Among 10 crystals of space group C2 that contain oxygen, we look for one whose band gap is 3.3 eV, allowing 0.1 eV. Each candidate's band gap is calculated in turn using PBE in Quantum ESPRESSO 7.5.

The following table gives the formation energy of every candidate, as found in earlier calculations.

```
candidate   formation energy (eV/atom)
Sn3Se2O4                         −0.90
LaScNb2O8                        −3.04
Si3Se2O4                         −1.85
HfSiSn2O8                        −2.14
Na2HfWO6                         −2.48
Ge3Se2O4                         −1.03
SiGe2SnO8                        −1.82
SiO2                             −2.76
Ba2Zn3PbO6                       −1.72
CdSi2SnO7                        −2.12
```

Since earlier results for crystals of space group C2 that contain oxygen show that a higher formation energy mostly comes with a smaller band gap, we choose the next candidate with this in mind. Beginning with CdSi2SnO7, we find a band gap of 2.6 eV. The value is too low. A lower formation energy should help, so we take Na2HfWO6, whose formation energy is −2.48 eV/atom, and obtain 3.5 eV. The result is too high, so we pick HfSiSn2O8, which has a higher formation energy of −2.14 eV/atom. Its calculation gives 3.3 eV. With 3.3 eV, HfSiSn2O8 meets the target of 3.3 eV, and the search ends after three runs.